For SiGeO4 (Cmmm), we want the biaxial strain in the (001) plane at which its band gap equals 2.904 eV within 0.020 eV. Runs with PBEsol in FLEUR settle this. Calculations were possible only at 0, +1, +2 and +3 %.

At 0 %, the first calculation gives 3.042 eV. Because the starting setting was already at the edge of the range, a result that is too high leaves the search with only one direction to move in. Trying +2 % next gives 2.804 eV. From the last two runs, a linear estimate gives about +1.2 %. We take the nearest available setting, +1 %, and obtain 2.915 eV. Since the result now agrees with the target within the tolerance, no further runs are needed.